### Dependence of the volume per atom of SrIn2P2 (P6_3/mmc) on strain along [0001] under uniaxial stress

Target: volume per atom of SrIn2P2 (P6_3/mmc) equal to 27.13 Å³ ± 0.04 Å³, varying the strain along [0001] under uniaxial stress. Method: MACE-MPA-0, run in MACE 0.3.16. Calculations are available only at the following settings: -3, -1.5, 0, +1.5 and +3 %.

The first run, at 0 %, gives 26.91 Å³.

Present result: too low. Relevant relation: stretching a crystal usually gives it more volume. Next setting: +1.5 %. Result at +1.5 %: 27.12 Å³.

The result lies within the tolerance, so the search ends here.